## Tuning the in-plane stress of Si4GeSn3 (R3m) by varying the biaxial strain in the (0001) plane

The question is at which biaxial strain in the (0001) plane the in-plane stress of Si4GeSn3 (R3m) reaches 1.35 GPa, within 0.20 GPa. I answered it with PBE calculations in CP2K 2026.2. Calculations can only be done at -1.6, -0.8, +0.8 and +1.6 %.

Starting at +0.8 %, the result is 0.83 GPa.

So far the value is too low. The next setting follows from the fact that more stretching needs more tensile stress, which points to +1.6 %. Its result is 1.64 GPa. The search ends without a match. The results for +0.8 % and +1.6 %, which are adjacent settings, bracket 1.35 GPa, yet both miss the tolerance. Best is +1.6 % with 1.64 GPa, and interpolating linearly gives about +1.31 %.